For ScInN2 (R-3m), the mean nearest-neighbour distance depends on the biaxial strain in the (0001) plane. The aim is to find the setting that gives 2.280 Å within a tolerance of 0.002 Å, and PBE calculations in VASP 6.6.1 are used for this. Only a limited set of settings is available for the calculations, namely -1, 0, +1 and +2 %.

A starting value of 2.293 Å is obtained at 0 %. The next setting is fixed by the observation that stretching a crystal usually moves its atoms apart. As the present value is too high, the run is made at -1 %. It gives 2.281 Å. The target of 2.280 Å is thus met within the tolerance, and the search is complete after two runs.